### Mo5SiB2 (I4/mcm): finding the pressure that gives a chosen lattice parameter c

The aim here is to find the pressure that gives Mo5SiB2 (I4/mcm) a lattice parameter c of 11.0458 Å, within 0.0070 Å. I ran the calculations with r2SCAN in GPAW 26.7.0. The settings are limited to 0, 2.5, 5, 7.5 and 10 GPa, so any run has to use one of them.

My first run was at 0 GPa. It gave 11.0976 Å.

At this point the result was too high. It is known that pressure usually shortens the lattice parameters, and that told me which side to search on. The next setting was 5 GPa, with a result of 11.0253 Å.

A straight line through the last two runs reaches the target at about 3.6 GPa. The nearest setting available is 2.5 GPa, and it gave 11.0606 Å.

No setting met the tolerance. The target of 11.0458 Å lies between the results for 2.5 GPa and 5 GPa, which are neighbouring settings, but neither result is close enough. The closer of the two is 2.5 GPa, at 11.0606 Å. A straight line between the two results reaches the target at about 3.5 GPa.